# Which of the point defects in crystals that contain zinc has the maximum gap near the Fermi level we want

Out of 13 point defects in crystals that contain zinc, which one has a maximum gap near the Fermi level of 1.5 eV, within 0.1 eV? We calculate maximum gap near the Fermi level one candidate at a time with PBEsol in the unnamed code. From earlier calculations we already know the distance to the site's neighbours for every candidate. The table lists them.

```
candidate	crystal structure	defect	mean distance to neighbours (Å)
Zn2TeSe	P2	Br-doped, cell of 24 atoms	2.9905
ZnCdTeSe	Cm	16.7% Al	2.6003
InGaZnO4	R3m	Na-doped, cell of 49 atoms	2.3667
MgZnSi2O6	R3	V-doped, cell of 40 atoms	1.9112
KZn2BBr2O3	R32	As-doped, cell of 36 atoms	2.0384
ZnCd5Hg2Se8	Cm	6.25% I	3.0157
Zn2GaAgSe4	I-42m	P-doped, cell of 32 atoms	2.3328
ZnWO4	P2/c	Hf-doped, cell of 24 atoms	2.0855
ZnF2	Pbcn	25% Cu	2.0328
Zn5Cd5Te8S2	Cm	Al-doped, cell of 40 atoms	2.6770
Mg2Zn5O7	R3m	Ag-doped, cell of 42 atoms	2.1905
Mg2Zn4Te3S3	Cm	In-doped, cell of 36 atoms	2.6766
ZnTe	zinc blende	3.7% Cd	2.7645
```

So to pick the next candidate, we lean on what earlier results show for point defects in crystals that contain zinc: those with a larger distance to the site's neighbours mostly have a smaller maximum gap near the Fermi level.

Starting with ZnCdTeSe with 16.7% Al, the result is 0.2 eV. Since the result is below the target, we pick ZnF2 with 25% Cu with its smaller distance to the site's neighbours of 2.0328 Å. That gives 1.7 eV. The linear estimate from the last two results says distance to the site's neighbours should be about 2.1085 Å. We take Hf-doped ZnWO4, with 2.0855 Å, the closest left, and get 3.0 eV. So Hf-doped ZnWO4 took us further from the target, even though distance to the site's neighbours said otherwise. Distance to the site's neighbours is only a rough guide, and the search continues. Since the result is above the target, we pick Na-doped InGaZnO4 with its larger distance to the site's neighbours of 2.3667 Å. That gives 1.5 eV. This one meets the target of 1.5 eV within the tolerance, which makes it the crystal we were after.